The shear modulus we want: a search through crystals that contain indium

Among 12 crystals that contain indium, I look for one with a shear modulus of 130.3 GPa, within 5.0 GPa, calculating one candidate at a time with PBE in Quantum ESPRESSO 7.5.

From earlier calculations, the candidates have the following values of formation energy.

| candidate | formation energy (eV/atom) |
|---|---|
| ScAl2InN4 (I-4) | -1.03 |
| LiInO2 (P-6m2) | -1.63 |
| InBN2 (P-4m2) | 0.07 |
| Sc4AlInN6 (Cmmm) | -1.33 |
| In3SbP2 (I-4m2) | -0.15 |
| ScAlIn2N4 (P3m1) | -0.64 |
| InAs (rock salt) | -0.05 |
| La3InC (Pm-3m) | -0.35 |
| YScIn2N4 (C2/m) | -0.73 |
| LiInSe (P4/mmm) | -0.51 |
| InSe (rock salt) | -0.44 |
| Sc2InN3 (Immm) | -1.14 |

Among crystals that contain indium, a higher formation energy mostly goes with a lower shear modulus, according to earlier results. That guides which candidate I try.

1. First comes InAs. Its shear modulus is 25.5 GPa.
2. The value is too low. Next is Sc4AlInN6, with a lower formation energy of -1.33 eV/atom, and it gives 137.0 GPa.
3. A linear estimate places the target at a formation energy near -1.25 eV/atom. Among the remaining crystals, Sc2InN3 with -1.14 eV/atom is closest. It gives 117.7 GPa.

After three runs, the search ends without a match. The results so far and the rule behind the search point to a crystal with a formation energy between -1.33 eV/atom and -1.14 eV/atom, but none of the untried candidates lies in that range. The closest value comes from Sc4AlInN6, at 137.0 GPa.